# Matching a required work function within films with (110) faces that contain aluminium

Among 13 films with (110) faces that contain aluminium, which one has a work function of 4.13 eV to within 0.04 eV? I find out by calculating candidates one by one with PBEsol, in Quantum ESPRESSO. For each candidate, the table gives its mean nearest-neighbour distance from earlier calculations.

<table>
<tr><th>candidate</th><th>crystal structure</th><th>film</th><th>mean nearest-neighbour distance (Å)</th></tr>
<tr><td>ZrAlCu2(110)</td><td>Heusler</td><td>4.4 Å</td><td>2.6347</td></tr>
<tr><td>BeAlB(110)</td><td>half-Heusler</td><td>8.7 Å</td><td>2.1035</td></tr>
<tr><td>AlPt(110)</td><td>CsCl type</td><td>4.3 Å</td><td>2.6011</td></tr>
<tr><td>AlCu(110)</td><td>–</td><td>14 Å, Al at the surface</td><td>2.5565</td></tr>
<tr><td>Al4Cu3Pt2(110)</td><td>–</td><td>12 Å, Pt at the surface</td><td>2.4378</td></tr>
<tr><td>ScAlAg2(110)</td><td>Heusler</td><td>9.2 Å</td><td>2.7724</td></tr>
<tr><td>Al2RhRu(110)</td><td>P4/mmm</td><td>6.3 Å</td><td>2.5478</td></tr>
<tr><td>AlCo2Ge(110)</td><td>–</td><td>8 Å, Ge at the surface</td><td>2.4321</td></tr>
<tr><td>Ta2AlCu(110)</td><td>Pmmm</td><td>9.2 Å</td><td>2.6940</td></tr>
<tr><td>Al5Ni2IrRu2(110)</td><td>P4mm</td><td>4.2 Å</td><td>2.4951</td></tr>
<tr><td>AlCoNiRu(110)</td><td>F-43m</td><td>4.1 Å</td><td>2.4345</td></tr>
<tr><td>Al2NiCu(110)</td><td>P4/mmm</td><td>6.2 Å</td><td>2.4637</td></tr>
<tr><td>Al2In3N5(110)</td><td>–</td><td>8 Å, Al at the surface</td><td>2.1106</td></tr>
</table>

I choose candidates with the help of earlier results for films with (110) faces that contain aluminium: in these, the mean nearest-neighbour distance and the work function mostly move in opposite directions, so a larger mean nearest-neighbour distance points to a smaller work function.

Al2NiCu(110) comes first and gives 4.71 eV. That is too high, so I turn to a crystal with a larger mean nearest-neighbour distance: ScAlAg2(110), whose mean nearest-neighbour distance is 2.7724 Å. It gives 4.07 eV. Drawing a straight line through the two latest results, I expect the target at a mean nearest-neighbour distance of roughly 2.7435 Å. Among those left, Ta2AlCu(110), at 2.6940 Å, is nearest, and I obtain 4.69 eV. After three runs, I have not found a suitable crystal. The results and the search rule place the mean nearest-neighbour distance of the wanted crystal between 2.6940 Å and 2.7724 Å, and no candidate left untried lies in that interval. The nearest value I obtained was 4.07 eV, for ScAlAg2(110).